# Finding the strain along [11-20] under uniaxial stress that gives Sr2Au2AsP (P-6m2) a set density

The task is to set the strain along [11-20] under uniaxial stress so that the density of Sr2Au2AsP (P-6m2) is 7.85 g/cm³, give or take 0.01 g/cm³. We use WC calculations in GPAW 26.7.0. The runs are limited to -1.2, 0, +1.2 and +2.4 %.

At 0 %, the first run gives 7.93 g/cm³.

The result was too high, so the setting had to change. From physics, stretching a crystal usually lowers its density. This points to +2.4 %, which gave 7.85 g/cm³.

So the target of 7.85 g/cm³ is met within the tolerance. It took two runs.